# Pressure as a means to set the elastic constant C13 of La2O3 (P-3m1)

For La2O3 (P-3m1), the elastic constant C13 is to reach 93.8 GPa, within 2.0 GPa. The pressure needed for this is found with PBEsol calculations in Quantum ESPRESSO. Values can be obtained at 0, 2, 4, 6 and 8 GPa, but not in between.

Starting at 0 GPa, the value is 86.6 GPa. Too low a result at the end of the range leaves only one direction open. The first run gave such a result. The next run therefore uses 2 GPa. It yields 94.7 GPa. With this, the target is reached. Two runs were needed in total. Interpolation between the runs puts the exact value of 93.8 GPa at about 1.78 GPa.